**Control of the band gap of In8TeSe6S (R3m) by biaxial strain in the (0001) plane**

Using the unnamed code with PBE+D3(BJ), we search for the biaxial strain in the (0001) plane that brings the band gap of In8TeSe6S (R3m) to 0.847 eV within 0.030 eV. Calculations are available only at -3, -2, -1 and 0 %.

We begin at 0 % and obtain 0.338 eV. An end setting was tried first, and its result fell below the target. Settings on one side are left, so −1 % is run next, yielding 0.509 eV. Linear estimation puts the target at about −3.0 %. The nearest setting available is −3 %, giving 0.860 eV. With 0.860 eV, the run at −3 % meets the target. The search took three runs.

Below, each run is listed in the order in which it was made.

| strain (%) | band gap (eV) |
|---|---|
| 0 | 0.338 |
| −1 | 0.509 |
| −3 | 0.860 |